# Determination of the strain along [100] under uniaxial stress that gives Ge4Te3Se (Pm) a specified density

Calculations with rev-vdW-DF2 in VASP are used to find the strain along [100] under uniaxial stress that brings the density of Ge4Te3Se (Pm) to 5.786 g/cm³ within 0.007 g/cm³. Calculations are available only at the following settings: -1.6, -0.8, 0, +0.8 and +1.6 %.

At 0 %, the initial run gives 5.851 g/cm³. At this stage the result is too high. It is known that stretching a crystal usually lowers its density. The search therefore moves to +1.6 %, where the value is 5.752 g/cm³. Using a linear estimate from the last two runs, the target lies at about +1.05 %. The nearest available setting, +0.8 %, gives 5.786 g/cm³. This meets the tolerance, and the search is complete after three runs.